# Target volume per atom for Cd2SeS (P-4m2) and the biaxial strain in the (001) plane that yields it

This entry searches for the biaxial strain in the (001) plane at which Cd2SeS (P-4m2) has a volume per atom of 27.465 Å³, within 0.090 Å³. All runs use Stillinger-Weber in LAMMPS 22 Jul 2025. Runs are available only at 0, +1.5, +3 and +4.5 %.

The first run is at 0 %. It gives 26.231 Å³.
Current value: too low. It is known that stretching a crystal usually gives it more volume. That points to +1.5 %, which gives 26.707 Å³.
The last two runs, joined by a straight line, point to about +3.9 %. The closest available setting is +4.5 %, which gives 27.625 Å³.
Since the target falls between the runs at +1.5 % and +4.5 %, +3 % is tried next. It gives 27.176 Å³.
Settings +3 % and +4.5 % bracket the target of 27.465 Å³. Both miss the tolerance. +4.5 % comes closest, with 27.625 Å³. The target would be reached at about +4.0 % on a straight line between them.